Calculations with PBE in ABINIT 10.8.3 are used to search 10 crystals that contain strontium for one with an effective hole mass of 0.820 mₑ, within 0.050 mₑ. Only one candidate is calculated at a time. The table below lists the minimum direct gap of the candidates, taken from earlier calculations.

```
candidate   structure  minimum direct gap (eV)
Sr2Li2AsP        Pmm2                    0.696
Sr2GaSbO6       Fm-3m                    0.771
SrMgZnN2         P2/c                    1.060
SrSc2Si2         P4mm                    0.665
Sr2AlSbO6       Fm-3m                    1.937
Sr2PtSO6         I4/m                    1.668
SrC2             C2/c                    2.648
Sr2CaHf2O7       I4mm                    3.882
Sr2YSbO6        Fm-3m                    3.579
BaSrSO         P4/mmm                    1.861
```

Among crystals that contain strontium, a larger minimum direct gap has mostly been found to go with a larger effective hole mass. The choice of candidates is guided accordingly.

SrC2 is calculated first. The result is 2.824 mₑ. This is too high, so a crystal with a smaller minimum direct gap is taken next: SrSc2Si2, whose minimum direct gap is 0.665 eV. It gives 0.833 mₑ. Since the target of 0.820 mₑ is met within the tolerance, this crystal is taken as the answer.